I ran HSE06 in VASP to find the pressure at which Cs2Ge2Br3Cl3 (P-4m2) reaches a band gap of 1.18 eV. The tolerance was 0.02 eV. I took structures that had already been relaxed with PBE. The settings available to me are 0, 0.5, 1, 1.5 and 2 GPa, and nothing in between.

I started at 0 GPa. That gives 1.38 eV. My first run sat at the very end of the available settings. Its value came out too high. So the search can only move in one direction. I ran 0.5 GPa next. The result is 1.28 eV.

A straight line through the last two runs reaches the target at about 1.00 GPa. The nearest available setting is 1 GPa, which gives 1.18 eV. This is close enough to 1.18 eV. The search ends after three runs.